The strain along [010] under uniaxial stress that gives TiSi2O6 (C2) a chosen volume per atom

This entry finds the strain along [010] under uniaxial stress at which the volume per atom of TiSi2O6 (C2) reaches 14.21 Å³, within 0.01 Å³. Calculations with PBEsol in CP2K 2026.2 supply each value. Runs are possible at -0.8, 0, +0.8 and +1.6 % only.

The search begins at 0 %, which yields 14.00 Å³. The current value is too low. It is known that stretching a crystal usually gives it more volume. This points the search to +1.6 %, and the run there gives 14.21 Å³. The value falls within the tolerance of the target, which ends the search.